Choosing among crystals that contain zirconium to match a set Young's modulus

The aim is to find a crystal among 12 crystals that contain zirconium whose Young's modulus is 107.7 GPa, accurate to 8.0 GPa. Candidates are run one at a time with MACE-MPA-0 in MACE 0.3.16. The table below lists the volume per atom for each candidate, taken from earlier calculations.

```
candidate   structure  volume per atom (Å³)
NaNdZr2O6       Fm-3m                 14.30
Zr2Ti2SeS7         Cm                 22.46
ZrHf7N8         P-6m2                 11.74
ZrTi2PtSi4         Pm                 15.41
Zr2Ni2SiGe     Pmn2_1                 15.53
ZrWSn2S8         C2/m                 23.28
ZrHfTiSe6        P3m1                 21.37
ZrTaSi2            Pm                 16.38
SrZrGa2Ag2       Imm2                 21.90
YbZrSi2          Amm2                 19.60
Zr2InCuAu        Cmmm                 19.62
Zr3NbW2N6          Cm                 11.57
```

For crystals that contain zirconium, previous results suggest that the Young's modulus is usually lower when the volume per atom is larger. This steers the search. For ZrWSn2S8, the first candidate, the calculated Young's modulus is 59.0 GPa. This is below the target, so we move to a crystal with a smaller volume per atom, namely SrZrGa2Ag2 (21.90 Å³), which gives 85.3 GPa. The linear estimate from the last two results is a volume per atom of about 20.72 Å³. The closest remaining candidate is ZrHfTiSe6, at 21.37 Å³, which gives 102.8 GPa. This crystal is the one sought, which ends the search after three runs.